## Screening crystals of space group I-4m2 for a prescribed bulk modulus

To identify which of 12 crystals of space group I-4m2 has a bulk modulus of 172.13 GPa within 7.00 GPa, we compute the bulk modulus of individual candidates sequentially with MACE-MPA-0+D3(BJ) in MACE.

Earlier calculations provide the volume per atom for every candidate, as summarised in the following table.

```
candidate,volume per atom (Å³)
ZrGeO4,12.772
In3AsP2,26.799
NbAlSi2O8,9.919
ZrHfSiGeO8,11.451
Zr5HfSi2O16,10.798
Al3AsP2,20.933
CdHg4S5,25.938
LuTaO4,14.256
Ga3AsP2,21.090
AlGa4As5,22.835
LaTaGe2O8,12.791
YNbSi2O8,11.346
```

The choice of the next candidate is informed by earlier results for crystals of space group I-4m2, in which the bulk modulus tends to be lower where the volume per atom is larger.

1. The first candidate is CdHg4S5, with a calculated bulk modulus of 55.61 GPa.
2. This result is too low, so a crystal with a smaller volume per atom is chosen next: LaTaGe2O8, with a volume per atom of 12.791 Å³. It gives 180.91 GPa.
3. From a straight line through the last two results, a volume per atom of about 13.712 Å³ is expected to meet the target. The remaining candidate nearest to this is LuTaO4, at 14.256 Å³, giving 175.03 GPa.

This identifies the crystal sought, and no further candidates need to be examined.